We set out to find which of 12 crystals that contain zirconium has an elastic constant C44 of 174 GPa, within 6 GPa, calculating the elastic constant C44 with PET-MAD-S 1.6 in UPET for one candidate at a time. Earlier calculations have already given the formation energy for every candidate, and these values are collected in the following table.

| candidate | structure | formation energy (eV/atom) |
|---|---|---|
| ZrAlN2 | R-3m | -1.50 |
| Zr2RuC | P6_3/mmc | -0.60 |
| Zr4SiC3 | P6_3/mmc | -0.98 |
| YZrHCl | R3m | -0.92 |
| Zr2RuSi | P6_3/mmc | -0.35 |
| ZrHf4CN4 | R3m | -1.80 |
| ZrMoN2 | P-3m1 | -0.99 |
| Zr2HfMoF12 | R-3m | -3.29 |
| ZrSi2C3 | P3m1 | -0.11 |
| ZrHfTi2N4 | R-3m | -1.94 |
| Zr2Si3C5 | R3m | -0.09 |
| Zr3VRu3Si2 | P-62m | -0.77 |

Since earlier work on crystals that contain zirconium found that a higher formation energy usually accompanies a lower elastic constant C44, the candidates were chosen with this in mind.

Our starting point was Zr3VRu3Si2, for which the calculation gave 93 GPa.

That was lower than wanted, so the search continued with ZrHfTi2N4, which has a lower formation energy at -1.94 eV/atom. Its result was 181 GPa.

A straight line through the last two results puts the target at a formation energy of about -1.85 eV/atom. Of the remaining candidates, ZrHf4CN4 comes nearest with -1.80 eV/atom, and it gave 177 GPa.

The search therefore stopped with this crystal as the one being looked for.